The question addressed is which of 13 crystals of three elements has a net spin moment per atom of 2.469 μB, within 0.080 μB. The net spin moment per atom is calculated one candidate at a time with PBE in VASP 6.6.1.

For each candidate, the mean nearest-neighbour distance has been determined in earlier calculations. These values are collected in the table below.

```
candidate  structure  mean nearest-neighbour distance (Å)
NbVO4           Imm2                                1.875
MnAlO3           P-1                                1.874
TaFeS4          Cmmm                                2.308
ZrCuN2          R-3m                                2.227
Al5Co3Rh2      P-6m2                                2.580
PrNi2Sb2      I4/mmm                                2.691
MnFeP         P4/nmm                                2.252
MnCrSe2        P-3m1                                2.630
Ti2MnFe       P4/mmm                                2.569
CrBrCl        P4/nmm                                2.803
LaFeSe3          R3m                                2.523
GdCdHg      P6_3/mmc                                3.038
IrMoO4          Cmmm                                1.992
```

Earlier results for crystals of three elements show that those with a larger mean nearest-neighbour distance mostly have a larger net spin moment per atom. This trend is used to guide the choice of candidates.

A first calculation was made for CrBrCl, giving 1.333 μB.

Since the result was too low, GdCdHg was chosen next for its larger mean nearest-neighbour distance of 3.038 Å. A value of 2.447 μB was obtained.

With this result, the crystal sought is identified, and the search is stopped.